Task: find the strain along [001] under uniaxial stress at which NbWO4 (Cmmm) has a density of 8.065 g/cm³, give or take 0.004 g/cm³. Each run uses PBE in VASP 6.6.1. We can only run the calculations at 0, +0.75, +1.5 and +2.25 %.

At 0 %, the starting point, the value is 8.094 g/cm³. So far the value is too high. Since stretching a crystal usually lowers its density, the search moves to +0.75 %. The result is 8.065 g/cm³. That is close enough to 8.065 g/cm³. The search stops after two runs.